Among 11 crystals that contain tin, the one with a mean nearest-neighbour distance of 2.489 Å, within 0.020 Å, is sought. The mean nearest-neighbour distance is calculated for one candidate at a time, with PBEsol in GPAW. The candidates are listed below, with their known mean atomic mass.

```
candidate  structure  mean atomic mass (u)
HfTiSn2O6       I4mm                    56
CuAgSnSe3         Cm                    88
SrTi2SnO6      Fm-3m                    40
VSnSe4            Pc                    81
ZrSnO4            C2                    46
Si2Ge3Sn       I-4m2                    65
SnO2          rutile                    50
SnCO4             Cc                    32
TiCu2SnO6         R3                    39
Mg2SnO4         Imma                    33
ZrHf2SnS8      I-42m                    69
```

The choice is guided by earlier results for crystals that contain tin. In these, a higher mean atomic mass mostly went with a larger mean nearest-neighbour distance.

A first calculation is made for Si2Ge3Sn. It gives 2.456 Å.

This is too low. So a crystal with a higher mean atomic mass is taken next: ZrHf2SnS8, with 69 u. It gives 2.482 Å.

This is the crystal that was looked for, and the search ends.